Finding the biaxial strain in the (111) plane that gives Ba2ZrPbO6 (Fm-3m) a chosen density

We want the biaxial strain in the (111) plane at which Ba2ZrPbO6 (Fm-3m) has a density of 6.92 g/cm³, give or take 0.01 g/cm³, and find it with PET-OMat-S in UPET. We can run calculations at -1.5, -0.75, 0, +0.75 and +1.5 % and at no other settings.

Starting at 0 %, the result is 7.06 g/cm³. The value so far is too high. Since stretching a crystal usually lowers its density, the next run moves to +0.75 %, which gives 6.99 g/cm³. A straight line through the last two runs reaches the target at about +1.50 %. The nearest available setting is +1.5 %, which gives 6.92 g/cm³. That is within the tolerance, and the search is complete.